**Which biaxial strain in the (110) plane gives the wanted band gap for Ga2HgSe4 (I-4)**

I look for the biaxial strain in the (110) plane that gives Ga2HgSe4 (I-4) a band gap of 0.88 eV, within 0.01 eV. Method: PBEsol, run in GPAW 26.7.0. I can only run the calculation at -3, -2, -1 and 0 %.

The first run, at 0 %, gives 0.94 eV. I started at one end of the available settings and the value was too high. Every remaining setting lies on one side. With -2 % the value is 0.86 eV. The target sits between the results at -2 % and 0 %. So I run -1 %. Result: 0.91 eV. Neither -2 % nor -1 % is within the tolerance, although the target falls between their results. Closest: -2 %, giving 0.86 eV. Linear interpolation puts 0.88 eV at about -1.6 %.

For reference, I list the runs above in chronological order.

```json
[
  {"strain (%)": 0, "band gap (eV)": 0.94},
  {"strain (%)": -2, "band gap (eV)": 0.86},
  {"strain (%)": -1, "band gap (eV)": 0.91}
]
```